At what share of Os replaced by Fe does the median optical transition energy of In3Os (P4_2/mnm) reach 2.396 eV, within 0.040 eV? Calculations with TM in VASP 6.6.1 answer this. The structures were relaxed beforehand with r2SCAN. The available settings are 0, 25, 50 and 100 %. No others can be computed.

At 0 %, the result is 2.802 eV.

The value from the first run is too high. That run used an extreme setting, so every remaining setting lies on one side. We try 25 % next and get 2.516 eV.

The last step went the right way, but not far enough. We go further, to 50 %, and get 2.310 eV.

The search ends without a match. The target, 2.396 eV, lies between the results for 25 % and 50 %, and both miss the tolerance. Closest: 50 %, giving 2.310 eV. Linear interpolation puts the target near 40 %.